This page tracks a search among 12 point defects in crystals that contain oxygen. The goal is a change in volume per atom of 5.0 %, give or take 0.2 %. Candidates are calculated one by one with PBEsol in the unnamed code.

Earlier calculations cover the distance to the site's neighbours of each candidate. The values are collected in this table.

| candidate | crystal structure | defect | mean distance to neighbours (Å) |
|---|---|---|---|
| In2Si2O7 | Fd-3m | As-doped, cell of 44 atoms | 2.34 |
| LaTiO3 | Pnma | Sn-doped, cell of 40 atoms | 2.05 |
| Ta2O5 | Cmmm | 5% H | 2.01 |
| AlGaO3 | R3c | Ge-doped, cell of 40 atoms | 2.03 |
| Ba3HfTi2O9 | Cmm2 | P-doped, cell of 30 atoms | 2.49 |
| YVO4 | I4_1/a | Hf-doped, cell of 24 atoms | 1.96 |
| Si3GeO8 | Immm | Bi-doped, cell of 48 atoms | 2.10 |
| Ba3V2O8 | R-3m | Ti-doped, cell of 26 atoms | 1.80 |
| ZrHfSi2O8 | Cm | Nb-doped, cell of 36 atoms | 2.04 |
| MgZn2O3 | Cm | La-doped, cell of 36 atoms | 2.26 |
| WO3 | P-42_1m | 4.17% F | 1.99 |
| KNa2AsO4 | I-42m | Sn-doped, cell of 32 atoms | 1.96 |

Earlier results for point defects in crystals that contain oxygen show a trend. Those with a larger distance to the site's neighbours mostly have a larger change in volume per atom. We use this to guide the choice.

Candidate 1 is Nb-doped ZrHfSi2O8. It gives 3.4 %.

Since the value is too low, we look for a larger distance to the site's neighbours. La-doped MgZn2O3 has 2.26 Å. It gives 4.3 %.

A straight line through the last two points hits the target near a distance to the site's neighbours of 2.43 Å. The best remaining match is P-doped Ba3HfTi2O9, at 2.49 Å. Its result is 8.5 %.

A straight line through the last two results puts the target at a distance to the site's neighbours of about 2.30 Å. Of the remaining candidates, As-doped In2Si2O7 comes nearest (2.34 Å). It gives 4.9 %.

This is the crystal the search was after. It took four runs to find it.